This section looks for a band gap of 1.4 eV, within 0.1 eV, among 9 crystals that contain yttrium. We compute the band gap of each candidate separately, with WC in FLEUR. The geometries come from an earlier relaxation with PBEsol. The known mean atomic mass of the candidates is as follows.

```
candidate          mean atomic mass (u)
Y5InN6 (C2/m)                      53.6
Lu2YB6 (R-3m)                      56.0
YAl2Ru3 (P6/mmm)                   74.3
Li4YNbN4 (P2/m)                    26.6
YBi (rock salt)                   148.9
Y2AlGaO6 (R-3)                     37.1
YSc2InN4 (C2/m)                    43.7
YBi2ClO4 (P4/mmm)                  75.8
GdY (WC type)                     123.1
```

Among crystals that contain yttrium, earlier results link a higher mean atomic mass to a smaller band gap in most cases. This guides the search.

The first candidate is GdY. Its band gap comes out at 0.0 eV. This is too low. So a crystal with a lower mean atomic mass is next: YBi2ClO4, with a mean atomic mass of 75.8 u. It gives 1.3 eV. The crystal matches the target within the tolerance. The search ends.